The aim is to find which of 11 crystals of space group Pmm2 has a volume per atom of 20.23 Å³ within 0.40 Å³. Calculations with MACE-MPA-0 in MACE treat the candidates one after the other.

The candidates and their known mean atomic mass are as follows.

```
candidate,mean atomic mass (u)
Hf3Zn,150.2
Ta3Nb3In2,131.4
Mg2Hg2Te3Se,113.9
ZnCdFeNi,73.1
Co2NiRuSi8,41.9
RuSnPb2O6,73.0
Ni4BiAs3,83.6
SiSn3O8,42.7
YSc3Al2N6,30.1
Co11Rh,62.6
HfTiSn2O6,56.0
```

We select candidates using earlier results for crystals of space group Pmm2, in which a higher mean atomic mass mostly accompanies a larger volume per atom. Our first calculation, for YSc3Al2N6, gives 11.10 Å³. This is too low, so we turn to a crystal with a higher mean atomic mass: Ni4BiAs3, with a mean atomic mass of 83.6 u, gives 15.79 Å³. A linear estimate from the last two results places the target near a mean atomic mass of 134.2 u. The nearest remaining candidate, Ta3Nb3In2 with 131.4 u, yields 18.78 Å³. The result lies below the target, which points to Hf3Zn with its higher mean atomic mass of 150.2 u. It yields 20.47 Å³. This crystal fulfils the criterion, which concludes the search.